Which of these 11 crystals of space group Pm-3m that contain nitrogen has a Young's modulus of 313.00 GPa, give or take 20.00 GPa? We go through them one by one, computing the Young's modulus with r2SCAN in VASP 6.6.1.

From earlier calculations we already know the volume per atom of each candidate, which is listed here:

<table>
<tr><th>candidate</th><th>volume per atom (Å³)</th></tr>
<tr><td>Sc3InN4</td><td>11.80</td></tr>
<tr><td>Ca3SiN</td><td>22.03</td></tr>
<tr><td>Ti3TlN</td><td>14.76</td></tr>
<tr><td>Hf3InN4</td><td>11.92</td></tr>
<tr><td>Ti4C3N</td><td>9.98</td></tr>
<tr><td>TlMo3N</td><td>14.63</td></tr>
<tr><td>Zr4CN3</td><td>12.31</td></tr>
<tr><td>GaIn3N4</td><td>11.99</td></tr>
<tr><td>Hf4C3N</td><td>12.19</td></tr>
<tr><td>Co4N</td><td>10.20</td></tr>
<tr><td>TiCr3N4</td><td>9.21</td></tr>
</table>

Among earlier results for crystals of space group Pm-3m that contain nitrogen, those with a larger volume per atom mostly have a lower Young's modulus, so that is what guides the choice here. First up is Hf4C3N, which gives 497.28 GPa. The value lies above the target. A crystal with a larger volume per atom should help, so Ti3TlN (14.76 Å³) is next, giving 42.41 GPa. Following a straight line through the last two results lands at a volume per atom near 13.23 Å³. Zr4CN3, at 12.31 Å³, is the nearest remaining match, and it gives 410.99 GPa. We're above the target, so we pick TlMo3N, whose volume per atom of 14.63 Å³ is larger. That gives 317.21 GPa. That matches the target of 313.00 GPa, so this is the crystal the search was after.